Screening crystals of three elements for a target volume per atom

The task is to find, among 11 crystals of three elements, a crystal with a volume per atom of 19.452 Å³, within 0.400 Å³. Candidates are calculated one at a time with SevenNet-0 in SevenNet.

The mean atomic mass of each candidate is already known and is listed below.

```
candidate         structure  mean atomic mass (u)
Sb3O7F                 Cmmm                  45.1
ZrHfO4                 Cmmm                  55.6
InH2F                P4/mmm                  34.0
CeNiSi2                Cmcm                  63.7
CsCaF3     cubic perovskite                  46.0
GaAsO4               P3_121                  34.8
Ti4CN2               I4/mmm                  33.1
ScAlN2               P4/mmm                  25.0
HfSiO4              P-42_1m                  45.1
CeAu2Si2             I4/mmm                 118.0
BaBiO3                  R-3                  78.9
```

In earlier results for crystals of three elements, the volume per atom is mostly larger when the mean atomic mass is higher. This relation is used to select the next candidate.

Candidate 1 is HfSiO4, and the result is 10.323 Å³. Since the value falls short of the target, a crystal with a higher mean atomic mass is chosen next. This is CeAu2Si2, at 118.0 u, which gives 19.268 Å³. CeAu2Si2 meets the target with 19.268 Å³, after two runs.